Among 9 crystals of four elements, a crystal with a mean nearest-neighbour distance of 2.2099 Å, within 0.0200 Å, was sought. Candidates were calculated one after another with PBE in VASP.

Each candidate's mean atomic mass was available in advance and is shown in the table below.

| candidate | structure | mean atomic mass (u) |
|---|---|---|
| CsLaIrO4 | I4mm | 75.4 |
| NbInPb2O6 | P4/mmm | 71.8 |
| ScGaIn2N4 | P1 | 50.0 |
| NbSn2SbO6 | P4/mmm | 54.8 |
| SrGeTeSe6 | P312 | 84.6 |
| Mg2Zn2CoO5 | Imm2 | 31.8 |
| Li2MgSb2O7 | I4/mmm | 32.8 |
| MoGeCS | P-6m2 | 53.2 |
| HfV2WSi4 | Pm | 72.1 |

Earlier results for crystals of four elements showed that those with a higher mean atomic mass mostly had a larger mean nearest-neighbour distance, and this guided the choice of candidates.

For the first candidate, HfV2WSi4, the calculation gave a mean nearest-neighbour distance of 2.5097 Å. Since the result was too high, the next candidate was chosen with a lower mean atomic mass. This was ScGaIn2N4 (50.0 u), which gave 2.0556 Å. A linear estimate from the last two results put the target near a mean atomic mass of 57.5 u. The closest remaining candidate was NbSn2SbO6 (54.8 u), which gave 2.2152 Å. With this result the crystal being looked for had been found, after three runs.